Which of 14 crystals of space group Pm that contain oxygen has a shear modulus of 26.2 GPa, within 1.0 GPa? Calculations with PBEsol in the unnamed code are run for one candidate at a time.

Earlier calculations give the formation energy of each candidate. The values are listed below.

| candidate | formation energy (eV/atom) |
|---|---|
| Li6AsPO8 | -2.215 |
| YCd2BiBr2O4 | -1.690 |
| LaLu2YO6 | -3.515 |
| BiSbAs2O8 | -1.324 |
| WMoSn2O10 | -1.660 |
| TaSbO5 | -2.056 |
| La3YO6 | -3.486 |
| Al2Cu2S3O | -0.990 |
| Zn3CdSn2O8 | -1.475 |
| LaLuY2O6 | -3.538 |
| Y2Au2SO3 | -1.945 |
| ZrTi2Pb3O9 | -2.423 |
| PdPt3TeO3 | -0.102 |
| Mg2ZnCdO4 | -1.931 |

Earlier work on crystals of space group Pm that contain oxygen links the formation energy to the shear modulus inversely. Where the formation energy is higher, the shear modulus mostly falls. This guides the selection. The first candidate is Mg2ZnCdO4. Its shear modulus comes out as 35.3 GPa. The target lies below this value. The next crystal should have a higher formation energy, and BiSbAs2O8, at -1.324 eV/atom, is chosen. Its result is 26.4 GPa. It meets the target of 26.2 GPa within the tolerance. The search ends after two runs.